## Finding the strain along [100] under uniaxial stress at which ScAlN2 (P4/mmm) reaches a wanted transverse strain

At which strain along [100] under uniaxial stress does the transverse strain of ScAlN2 (P4/mmm) reach -0.19 %, within 0.03 %? We answer this with PET-OMat-S calculations in UPET 0.3.1. Runs can be performed at -2, -1, +1 and +2 %, but not at any intermediate setting.

At +2 %, the first result is -0.35 %.

The result so far is too low. Since a crystal that is stretched in one direction usually shrinks across it, we move to +1 %, which gives -0.18 %.

This lies within the tolerance, which completes the search.